At which biaxial strain in the (010) plane does the density of Si3Ge3N8 (C2) reach 4.562 g/cm³, within 0.010 g/cm³? This section answers the question with PBE calculations in VASP 6.6.1. The set of allowed settings is limited to -2.4, -1.2, 0, +1.2 and +2.4 %.

A first calculation at 0 % yields 4.614 g/cm³. We know that stretching a crystal usually lowers its density. With the current value too high, this points to +1.2 % as the next setting, which gives 4.562 g/cm³. Since this is close enough to 4.562 g/cm³, the search is complete.